### Searching carbon-doped crystals that contain phosphorus for a target change in volume per atom

We seek a crystal among 12 carbon-doped crystals that contain phosphorus with a change in volume per atom of −3.39 %, within 0.07 %. The change in volume per atom is computed for one candidate at a time. The calculations use PBE in GPAW. Earlier calculations give the distance to the site's neighbours of each candidate. The table lists these values.

| candidate | crystal structure | defect | mean distance to neighbours (Å) |
|---|---|---|---|
| Al4InAs2P3 | R3m | C-doped, cell of 30 atoms | 2.04 |
| Li4Zn4As3P | P-43m | C-doped, cell of 48 atoms | 2.27 |
| Y3BePS4 | P-43m | C-doped, cell of 36 atoms | 2.90 |
| Li2Zn2AsP | R3m | C-doped, +1.2% biaxial strain in the (0001) plane, cell of 24 atoms | 2.31 |
| InP | I-4m2 | C-doped, −1.5% biaxial strain in the (001) plane, cell of 32 atoms | 2.23 |
| Al8As5P3 | Cm | C-doped, cell of 32 atoms | 2.03 |
| Al4AsP3 | P-4m2 | C-doped, +1.5% biaxial strain in the (001) plane, cell of 32 atoms | 2.04 |
| ScAl2P3 | P-6m2 | C-doped, cell of 24 atoms | 2.25 |
| Al4SbAsP2 | P-42m | C-doped, cell of 32 atoms | 2.02 |
| AlInAsP | P3m1 | C-doped, cell of 36 atoms | 2.16 |
| Al5AsP4 | R3m | C-doped, cell of 30 atoms | 2.02 |
| AlIn2AsP2 | P3m1 | C-doped, cell of 24 atoms | 2.18 |

The choice rests on earlier results for carbon-doped crystals that contain phosphorus. There, a larger distance to the site's neighbours mostly comes with a larger change in volume per atom.

The search begins with C-doped Al4AsP3. It gives −2.26 %. The value is too high. We choose C-doped Al4SbAsP2, whose distance to the site's neighbours is smaller, at 2.02 Å. It returns −3.41 %. This crystal is the one we were looking for. The search ends.